The search for a given mean nearest-neighbour distance among crystals that contain scandium

Which of 15 crystals that contain scandium has a mean nearest-neighbour distance of 2.95 Å, within a tolerance of 0.05 Å? To answer this, the mean nearest-neighbour distance of individual candidates is calculated in turn with LDA in CP2K.

Values of the mean atomic mass, available beforehand for every candidate, are collected in the table below.

```
candidate   structure  mean atomic mass (u)
Sc4Te3Se3          Cm                  80.0
ScIn2BN4         P3m1                  42.7
ScAsO4       I4_1/amd                  30.6
Sc3InN4        I4/mmm                  38.2
Sc3InC          Pm-3m                  52.3
YSc2InN4         R-3m                  43.7
ScGeSbTe4         R3m                 107.1
Sc2CdSnO6       P-6m2                  41.7
Sc2GaInO6       P-6m2                  37.0
Sc3Ga2InN6       P3m1                  39.4
ScTe        NiAs type                  86.3
ScBiSb2Te6        R3m                 126.3
YScP2O8         I-4m2                  27.0
RbScS2           R-3m                  48.6
Sc3GaInN5         R3m                  38.9
```

As earlier results for crystals that contain scandium show, those with a higher mean atomic mass mostly have a larger mean nearest-neighbour distance as well, and this relationship informs the order in which candidates are examined.

1. The search begins with Sc2GaInO6, for which the calculation gives 2.02 Å.
2. To raise the result, a candidate with a higher mean atomic mass is selected, namely ScGeSbTe4 (107.1 u). It yields 2.87 Å.
3. The result is below the target, which points to a crystal with a higher mean atomic mass. For ScBiSb2Te6, with a mean atomic mass of 126.3 u, the value obtained is 2.98 Å.

With this result, the crystal sought has been found, the target of 2.95 Å having been met after three runs.